# Candidate search by band gap across crystals of space group Cm that contain oxygen

To find which of 10 crystals of space group Cm that contain oxygen reaches a band gap of 4.184 eV (within 0.200 eV), candidates were run one by one with LDA in CP2K.

From earlier calculations, the formation energy of each candidate is:

```
candidate   formation energy (eV/atom)
Zn2GaIn3O8                       -1.79
CdCu5O6                          -0.64
Sc2TiSiO7                        -3.56
SiGeN2O                          -1.43
ScGaO3                           -2.94
In2SiGeO7                        -2.20
Zn7GeO8                          -1.47
Sb6C5O5                           0.33
MgSnO2                           -1.94
ScAlO3                           -3.51
```

Earlier results for crystals of space group Cm that contain oxygen show that those with a higher formation energy mostly have a smaller band gap. This guides the choice of candidates.

CdCu5O6 was calculated first and gives 0.000 eV.

Next, Sc2TiSiO7, picked for its lower formation energy of -3.56 eV/atom because the last value was too low. It returns 4.159 eV.

That matches the target of 4.184 eV, and the search ends after two runs.